**Search over biaxial strain in the (001) plane for the mean nearest-neighbour distance of KCrF3 (C2/m)**

KCrF3 (C2/m), mean nearest-neighbour distance. Want 2.162 Å, within 0.001 Å. Will scan biaxial strain in the (001) plane. PET-OMat-S calculations in UPET 0.3.1. We can compute at -2.4, -1.6, -0.8 and 0 % and at no other settings.

At 0 % the value is 2.182 Å. Value too high at this point. Stretching a crystal usually moves its atoms apart, so we try −1.6 % next. The run gives 2.169 Å. A line through the last two points hits the target near −2.46 %. Closest option is −2.4 %. Got 2.162 Å. That is within the tolerance. We stop here.

Here are the runs in the order they were done.

```
strain (%)  mean nearest-neighbour distance (Å)
0                                         2.182
−1.6                                      2.169
−2.4                                      2.162
```